# Matching a target transverse speed of sound among crystals of three elements

To find which of 13 crystals of three elements came to a transverse speed of sound of 2.480 km/s, within 0.100 km/s, candidates were calculated singly in tblite 0.8.0 with GFN1-xTB.

The following table lists the mean nearest-neighbour distance of every candidate, as obtained in earlier calculations.

| candidate | structure | mean nearest-neighbour distance (Å) |
|---|---|---|
| GaAl3As4 | Pmm2 | 2.4248 |
| TiSi3C4 | P3m1 | 1.9219 |
| SiGeSn2 | P3m1 | 2.5789 |
| GaAlAs2 | Pmn2_1 | 2.4358 |
| In7AsP6 | Cm | 2.5855 |
| SiGe3Sn2 | Cmc2_1 | 2.4905 |
| ZrSi5C6 | P31m | 1.9469 |
| Ag4Br3Cl | Pm-3m | 2.8993 |
| Al6AsP5 | C222 | 2.3970 |
| Al3Ga4As7 | Cm | 2.4443 |
| In2AsP | Pmm2 | 2.5981 |
| Al2AsP | P2_13 | 2.3665 |
| B2PN | R3m | 1.6977 |

Earlier results for crystals of three elements showed that those with a larger mean nearest-neighbour distance mostly had a lower transverse speed of sound, and this guided the choice of candidates.

In7AsP6 was calculated first. Its transverse speed of sound was 2.213 km/s. The result was too low, so a crystal with a smaller mean nearest-neighbour distance was taken next: SiGeSn2, whose mean nearest-neighbour distance is 2.5789 Å. It gave 2.060 km/s. The value for SiGeSn2 ran against the rule of thumb. The mean nearest-neighbour distance was therefore not the only factor. Since the value fell short of the target, the next candidate was SiGe3Sn2, with a smaller mean nearest-neighbour distance of 2.4905 Å. Its result was 2.296 km/s. A straight line through the last two results put the target at a mean nearest-neighbour distance of about 2.4216 Å. Of the remaining candidates, GaAl3As4 came nearest, at 2.4248 Å, and it gave 2.595 km/s. Too high. The search moved to a larger mean nearest-neighbour distance and chose Al3Ga4As7, at 2.4443 Å, which gave 2.523 km/s. The crystal therefore met the requirement, and the search stopped here.